### Finding the pressure that sets the density of AlGaBN3 (P3m1)

Target: a density of 4.451 g/cm³ for AlGaBN3 (P3m1), within 0.010 g/cm³. Setting: pressure. Method: PBE in Quantum ESPRESSO 7.5. Calculations are available only at 0, 4, 8 and 12 GPa.

Run one uses 0 GPa and gives 4.365 g/cm³. So far the value is too low. The next setting is 8 GPa, chosen because pressure raises the density. It gives 4.522 g/cm³. The last two runs suggest, by a straight line, about 4.4 GPa. The closest setting we can use is 4 GPa. It yields 4.445 g/cm³. The tolerance is met, and the search ends here.